Finding the biaxial strain in the (001) plane that gives Si2GeSnO8 (P2/m) the desired minimum direct gap

The search described below seeks the biaxial strain in the (001) plane at which Si2GeSnO8 (P2/m) has a minimum direct gap of 2.134 eV, within 0.040 eV, with every run done with PBE in GPAW. Runs are available at -2.4, -1.2, 0, +1.2 and +2.4 % and at no other settings, which means the setting in question can only be one of these.

The first run, at +1.2 %, gives 1.989 eV.

This is too low, and since one run alone does not show which way to go, a second run is made at -1.2 %, giving 2.331 eV.

A straight line through the last two runs reaches the target at about +0.2 %, so the nearest available setting, 0 %, is taken next and gives 2.148 eV.

This satisfies the tolerance, and the search is complete.